Aim: to find which of 12 crystals that contain germanium has a band gap of 2.523 eV, within 0.100 eV. The band gap is calculated with TPSS in VASP, one candidate at a time. Before these calculations, all structures were relaxed with LDA. The candidates with their known mean atomic mass are as follows.

| candidate | structure | mean atomic mass (u) |
|---|---|---|
| Si3Ge3N8 | Pm | 29.59 |
| SiGeO4 | I4_1md | 27.45 |
| Si2GeC | Pmn2_1 | 35.20 |
| HfGeO4 | Cmmm | 52.52 |
| WSiGeO6 | P2 | 42.28 |
| HfSiGeO6 | P2 | 41.69 |
| ZrGe3O8 | P2/m | 36.43 |
| Si3Ge5 | R3m | 55.93 |
| GeSn2C | Pmn2_1 | 80.52 |
| In2SiGeO7 | Cm | 40.21 |
| GePb5C4 | R3m | 115.67 |
| In2Ge2O7 | C2/m | 44.26 |

Within crystals that contain germanium, the mean atomic mass and the band gap have so far tended to move in opposite directions, those with a higher mean atomic mass mostly having a smaller band gap. This informs the selection.

1. In2SiGeO7 is calculated first, giving a band gap of 2.910 eV.
2. This is too high, so a crystal with a higher mean atomic mass is taken next: In2Ge2O7, with 44.26 u. It gives 2.499 eV.

This crystal meets the target of 2.523 eV, which concludes the search after two runs.